### Finding a crystal with a chosen effective electron mass among crystals that contain scandium

Which of 13 crystals that contain scandium had an effective electron mass of 0.18 mₑ, within 0.03 mₑ? To find out, we calculated the effective electron mass of one candidate at a time, using LAK in VASP 6.6.1. The following table shows the minimum direct gap for each candidate, taken from earlier calculations.

```
candidate,minimum direct gap (eV)
YSc2InN4 (P2/m),1.437
Sc2Ga2InN5 (R-3m),2.787
Sc2BN3 (P3m1),2.244
ScZnInO4 (R3m),2.396
LuScO3 (P3m1),4.481
ScAl2In3N6 (P31m),1.941
ScGaIn4N6 (P3),1.358
YSc2Ga2N5 (R3m),2.030
ScNbSi2O8 (I-4m2),3.432
Y2Sc2InN5 (R-3m),1.853
ScAl2B3N6 (P31m),4.284
Sc4InN5 (I4/m),2.018
Sc2AlInO6 (R3),4.750
```

Among crystals that contain scandium, a larger minimum direct gap had mostly gone together with a larger effective electron mass in earlier results. This pattern helped us decide which candidate to try.

Our first calculation was for Sc2BN3, which gave 0.26 mₑ. The last value was too high, so we looked for a smaller minimum direct gap. With 2.030 eV, YSc2Ga2N5 fit, and it gave 0.48 mₑ. The calculation for YSc2Ga2N5 moved away from the target. This went against the rule of thumb, so the minimum direct gap did not tell the whole story. The search continued. We were above the target. Following the rule of thumb, we tried YSc2InN4, whose minimum direct gap of 1.437 eV is smaller. The result was 0.36 mₑ. This was too high, so next we chose a crystal with a smaller minimum direct gap: ScGaIn4N6, whose minimum direct gap is 1.358 eV. It gave 0.19 mₑ. This crystal met the target of 0.18 mₑ within the tolerance, so we stopped.